The task is to find the share of Se replaced by S at which PdSe2 (Pa-3) has a volume per atom of 20.343 Å³, give or take 0.200 Å³. We use MACE-MPA-0 in MACE 0.3.16 and try one setting after another. Only 0, 37.5, 50, 87.5 and 100 % are available as settings for the runs, and any answer must be chosen from among them.

At 37.5 %, the starting point of the search, the result is 19.386 Å³. So far the result is too low. With only one point we do not know which way the setting should move, so a second run at 50 % follows, giving 19.003 Å³. The last two runs define a straight line that crosses the target at around 6 %. At 0 %, the closest setting to that, the result is 20.420 Å³. This is close enough to 20.343 Å³ to count as a match, so no further runs are needed. In total we made three runs.

All the runs from this walk-through are gathered in the next table, listed from first to last.

```json
[
  {"share replaced (%)": 37.5, "volume per atom (Å³)": 19.386},
  {"share replaced (%)": 50, "volume per atom (Å³)": 19.003},
  {"share replaced (%)": 0, "volume per atom (Å³)": 20.420}
]
```